The task is to find, among 11 crystals of space group C2, a crystal whose transverse speed of sound is 2.992 km/s, allowing a deviation of 0.090 km/s. We calculate the candidates one after another with MACE-MPA-0 in MACE 0.3.16.

We start from earlier calculations, which provide the mean nearest-neighbour distance of each candidate. The following table summarizes them.

```
candidate     mean nearest-neighbour distance (Å)
AuPdSn6Bi2                                  2.860
CdGe2SnO7                                   1.835
Zn2GeO3                                     1.940
Al2Ga3InP6                                  2.399
ScGaSi2O7                                   1.713
HfTi5C2N2                                   2.115
Mg2Ge2Sb3P                                  2.516
Ga3In2As5                                   2.533
Al8Cu3Ir                                    2.523
MgCdSi2As2P2                                2.380
ScInSi2O7                                   1.729
```

Within crystals of space group C2, earlier results show that the transverse speed of sound is mostly lower when the mean nearest-neighbour distance is larger. This observation guides the choice that follows. The first candidate is Ga3In2As5, with a calculated transverse speed of sound of 2.206 km/s. The result falls short of the target. Following the rule of thumb, we move to a smaller mean nearest-neighbour distance and calculate HfTi5C2N2, whose mean nearest-neighbour distance is 2.115 Å. The result is 3.975 km/s. Assuming a straight line through the two most recent points, the target should correspond to a mean nearest-neighbour distance of about 2.347 Å. We therefore calculate MgCdSi2As2P2, whose mean nearest-neighbour distance of 2.380 Å is closest, and obtain 2.691 km/s. At this point the search has no crystal to propose. With 2.992 km/s as the goal, the results so far and the rule we followed indicate a mean nearest-neighbour distance between 2.115 Å and 2.380 Å for the wanted crystal. None of the remaining candidates has a value in that range. For reference, the closest result was that of MgCdSi2As2P2, at 2.691 km/s.